Using MS2 in GPAW 26.7.0, we determine at which biaxial strain in its plane the band gap of CdI2 (single layer) comes to 2.893 eV, within 0.005 eV. Keep in mind that runs exist only for -0.8, 0, +0.8 and +1.6 %, so the answer must be one of these settings.

We begin at -0.8 %, where the calculation gives 2.823 eV. Run one used an extreme setting and fell short of the target. With only one direction left to try, 0 % came next and gave 2.861 eV. A straight line through the last two runs reaches the target at about +0.67 %. The nearest available setting is +0.8 %, which gives 2.891 eV. The value is within the tolerance, which completes the search after three runs.